For Sr2NbRuO6 (P4/mmm), we look for the biaxial strain in the (100) plane that brings the density to 6.033 g/cm³, allowing a tolerance of 0.010 g/cm³. Each run is a calculation with PBEsol in VASP 6.6.1. We should keep in mind that runs can only be made at the following settings: 0, +0.8, +1.6 and +2.4 %.

We begin at +2.4 % and obtain 5.976 g/cm³. The value so far is too low. Since stretching a crystal usually lowers its density, the next setting should lie on the side this indicates, and so we take +0.8 %, which gives 6.108 g/cm³. From a linear estimate based on the last two runs, the target should lie near +1.71 %. The run at +1.6 %, as close as the settings allow, gives 6.040 g/cm³. This result is within the tolerance, so the search is finished.